This exercise finds the biaxial strain in the (0001) plane giving Bi2Te3 (R-3m) a band gap of 0.397 eV, within 0.008 eV. All runs are HSE03 calculations in VASP 6.6.1. The geometries used here come from earlier relaxations with PBE+D3(BJ). The choice of settings is limited to -1, 0, +1 and +2 %.

At 0 %, the first calculation yields 0.454 eV. This is too high, and one run does not show which way to go. A second run at +2 % gives 0.347 eV.

The last two runs define a line that meets the target near +1.1 %. Running at +1 %, the nearest setting, gives 0.400 eV. The value is close enough to the target, so the search ends after three runs.